To find a crystal with an ionisation energy of 5.912 eV, within 0.100 eV, among 12 films with (110) faces, we calculate the ionisation energy of the candidates one by one, with PBEsol in GPAW 26.7.0.

Earlier calculations give the mean nearest-neighbour distance of each candidate, as listed below.

| candidate | crystal structure | film | mean nearest-neighbour distance (Å) |
|---|---|---|---|
| BP(110) | zinc blende | 16.0 Å | 1.94 |
| Cd3SeS2(110) | Cmc2_1 | 12.6 Å | 2.50 |
| TiSnS4(110) | – | 8 Å, S at the surface | 2.38 |
| TaAlO4(110) | I4_1md | 6.9 Å | 1.87 |
| CsKCl2(110) | – | 9 Å, Cs at the surface | 3.10 |
| GaInTl2Se4(110) | P2/m | 10.2 Å | 2.72 |
| CsKSe(110) | half-Heusler | 8.5 Å | 3.36 |
| CsCl(110) | – | 14 Å, Cl at the surface | 3.49 |
| AlCuS2(110) | I-42d | 7.4 Å | 2.22 |
| CsF(110) | rock salt | 4.3 Å | 2.72 |
| CdSe(110) | rock salt | 4.0 Å | 2.58 |
| GeO2(110) | rutile | 12.5 Å | 1.86 |

We are guided by earlier results for films with (110) faces, in which those with a larger mean nearest-neighbour distance mostly show a lower ionisation energy. For GeO2(110), the first candidate, the ionisation energy is 7.924 eV. The result exceeds the target. Next comes GaInTl2Se4(110), with a larger mean nearest-neighbour distance of 2.72 Å, and it gives 4.864 eV. Treating the last two results as lying on a straight line, we expect the target near a mean nearest-neighbour distance of 2.43 Å. We take TiSnS4(110), whose mean nearest-neighbour distance of 2.38 Å is closest, and get 6.094 eV. From a linear estimate based on the last two results, the target lies at a mean nearest-neighbour distance of about 2.43 Å. The nearest remaining candidate, Cd3SeS2(110) with 2.50 Å, gives 5.958 eV. That matches the target of 5.912 eV, so this crystal is the one sought.